There are 13 candidates, all of them crystals that contain zirconium. We want one with an effective electron mass of 1.93 mₑ, accurate to 0.06 mₑ. The calculations use GLLB-SC, run in GPAW 26.7.0. The crystal structures were relaxed beforehand with PBEsol.

Before starting, we collect the band gap of each candidate. These results come from earlier calculations and appear in the table below.

```
candidate         structure  band gap (eV)
Ba2ZrTiO6              Pmm2          4.543
MgZrB2O6                R-3          7.675
ZrGe2N4                 R3m          1.987
SrZrO3     cubic perovskite          6.474
ZrSn3S8                R-3m          1.668
ZrGeO4                P-4m2          2.836
ZrSiC2                  R3m          2.022
ZrSi5N8               F-43m          5.622
MgZr2O5                Cmcm          7.537
ZrPdSn         half-Heusler          0.515
ZrSnS4                  I-4          2.815
Zr3HfO8               I-42m          7.306
ZrSi2C3              P6_3mc          1.504
```

For crystals that contain zirconium, earlier results link the band gap to the effective electron mass. A larger band gap mostly comes with a larger effective electron mass. The search follows this trend.

First we take ZrSiC2. Its effective electron mass is 0.58 mₑ.

That value is too low. A larger band gap should help, so we try Zr3HfO8 (7.306 eV). The result is 1.06 mₑ.

Too low. Next comes MgZrB2O6, with a larger band gap of 7.675 eV. It yields 2.12 mₑ.

We are above the target. We therefore move to a smaller band gap. The candidate MgZr2O5 has 7.537 eV and gives 1.90 mₑ.

The result agrees with the target 1.93 mₑ within the tolerance. The search ends with this crystal after four runs.